# Which pressure gives VMoSe2S2 (P-6m2) the density I want

This page records a search for the pressure that brings the density of VMoSe2S2 (P-6m2) to 5.84 g/cm³ (tolerance 0.03 g/cm³), using PBE+D3(BJ) in GPAW. The only settings available for runs are 0, 1.5, 3 and 4.5 GPa.

First run: 0 GPa, result 5.61 g/cm³.

The result so far is too low. Since pressure raises the density, I moved to 3 GPa, which gives 5.91 g/cm³.

The results at 0 GPa and 3 GPa fall on either side of the target. A run at 1.5 GPa gives 5.78 g/cm³.

No available setting hits the target. The results for 1.5 GPa and 3 GPa bracket 5.84 g/cm³, yet both miss the tolerance. I note 1.5 GPa as the closest, at 5.78 g/cm³, and a linear interpolation puts the target at roughly 2.2 GPa.